To find a crystal among 10 crystals that contain antimony whose effective electron mass equals 0.289 mₑ within 0.010 mₑ, we calculated the effective electron mass candidate by candidate using r2SCAN+D3(BJ) in VASP. The candidates and their band gap, taken from earlier calculations, are summarised in the following table.

| candidate | band gap (eV) |
|---|---|
| BiSbTeSe2 (Cm) | 0.474 |
| Sc4SbAs3Te4Se8 (R3m) | 0.483 |
| Al2SbP (P-4m2) | 0.893 |
| ScSbTeSe2 (R3m) | 0.887 |
| Sb2S2O (C2/m) | 1.442 |
| Bi5Sb3Se12 (Pm) | 1.104 |
| Bi3SbTe6 (Pm) | 0.592 |
| Bi2Sb2Te5Se (C2/m) | 0.300 |
| Bi3SbTe4S2 (Cm) | 0.555 |
| CaSbAsO6 (P312) | 3.889 |

Since earlier results for crystals that contain antimony show that a larger effective electron mass is mostly found where the band gap is larger, the search was directed accordingly.

We began with Bi2Sb2Te5Se, for which the calculation yields 0.107 mₑ. As the value lies below the target, the search continued with Sb2S2O, which has a larger band gap of 1.442 eV and gives 0.392 mₑ. A straight line through the last two results puts the target at a band gap of about 1.029 eV. Of the candidates left, Bi5Sb3Se12 comes nearest, with 1.104 eV. It gives 0.368 mₑ. As the value lies above the target, the search continued with Bi3SbTe6, which has a smaller band gap of 0.592 eV and gives 0.123 mₑ. A straight line through the last two results puts the target at a band gap of about 0.939 eV. Of those left, Al2SbP comes nearest (0.893 eV), and it gives 0.263 mₑ. The search does not yield a crystal with the desired properties. On the basis of the results already in hand and the rule that directed the choice of candidates, such a crystal would have a band gap from 0.893 eV to 1.104 eV, but none of the untried candidates lies in this range. The nearest approach to it came from Al2SbP, with 0.263 mₑ.